We want the mean nearest-neighbour distance of SiSnC2 (R3m) to be 1.9483 Å, within 0.0020 Å. The question is which share of Sn replaced by Ge gives this. Calculations with PET-OMat-S in UPET answer it. The runs can be done at 0, 25, 50, 75 and 100 %. No other settings are possible.

At 50 %, the first calculation gives 1.9358 Å.

We are too low, but one run cannot show the way. The next run is at 100 %. It gives 1.9142 Å.

Draw a straight line through the last two results. It meets the target near 21 %. We run at 25 %, the closest setting. The result is 1.9484 Å.

That is within the tolerance, and no further run is needed.